**Search among tin vacancies for a given defect formation energy**

This experiment searches 11 tin vacancies for a defect formation energy of 3.7 eV, with a tolerance of 0.3 eV. The defect formation energy of each candidate is obtained separately with PBEsol in VASP.

Values of outward shift of the neighbours from earlier calculations are given for all candidates in the table below.

```
candidate   crystal structure                                                      defect  mean outward shift of neighbours (Å)
Si2GeSn3N8                 Pm                  Sn vacancy (site 2 of 3), cell of 27 atoms                                  0.08
Zn2SnO4                spinel                                Sn vacancy, cell of 27 atoms                                  0.21
Sn3Se4S2                    –  Sn vacancy (next to 1 S and 5 Se), sheet, cell of 26 atoms                                 -0.42
Ni3Sn              Cu3Au type                                Sn vacancy, cell of 31 atoms                                 -0.07
Cu2ZnSnS4               I-42m                                Sn vacancy, cell of 31 atoms                                 -0.16
SnC                    P6_3mc                  Sn vacancy (site 2 of 2), cell of 31 atoms                                  0.21
TiSn3O8                  Cmmm                  Sn vacancy (site 2 of 2), cell of 23 atoms                                  0.15
Ge7Sn                   I-42m                                Sn vacancy, cell of 31 atoms                                 -0.46
Hf3Sn3N8                 R-3m                  Sn vacancy (6-fold site), cell of 27 atoms                                  0.14
Ag2AuSn                P4/mmm                                Sn vacancy, cell of 31 atoms                                 -0.06
Pt2Sn3               P6_3/mmc                 Sn vacancy (10-fold site), cell of 29 atoms                                 -0.06
```

The choice is guided by earlier results for tin vacancies: in most of them, a larger outward shift of the neighbours is accompanied by a higher defect formation energy. The Sn vacancy in Ge7Sn is calculated first, giving a defect formation energy of 2.3 eV. Too low. Moving to a larger outward shift of the neighbours, the search takes the Sn vacancy in Sn3Se4S2, whose outward shift of the neighbours is -0.42 Å, and obtains 2.4 eV. The result falls short of the target. The next candidate therefore has a larger outward shift of the neighbours: the Sn vacancy in Cu2ZnSnS4 (-0.16 Å), which gives 3.5 eV. That identifies the crystal in question, and the search stops here.